Which of these 9 crystals of four elements has a longitudinal speed of sound of 7.05 km/s, within 0.10 km/s? We'll check them one by one, using PET-OMAD-S in UPET.

We already know the mean nearest-neighbour distance of each candidate from earlier calculations. Here they are.

```
candidate    structure  mean nearest-neighbour distance (Å)
Al2In2Sb3As       Pmm2                               2.6472
Ga3InAsN3         P3m1                               2.0356
ZrHfTiN3         P-6m2                               2.1958
Sc2AlInN4         C2/m                               2.1555
CaZn2SbN          Pmmm                               2.3244
Zr2VCN2           I4mm                               2.1228
Al6SbAs2P3        P3m1                               2.4142
Zn3CdSe2S2        P3m1                               2.4003
Zr4HfCN4          Imm2                               2.2597
```

Earlier results on crystals of four elements tell us something. Mean nearest-neighbour distances and longitudinal speeds of sound mostly move in opposite directions there. A larger mean nearest-neighbour distance points to a lower longitudinal speed of sound. That guides the search.

1. Start with Zr2VCN2. It comes out at 7.90 km/s.
2. The value is too high, so we move to a larger mean nearest-neighbour distance. We take Zr4HfCN4 (2.2597 Å) and get 7.03 km/s.

So this is the crystal we were looking for.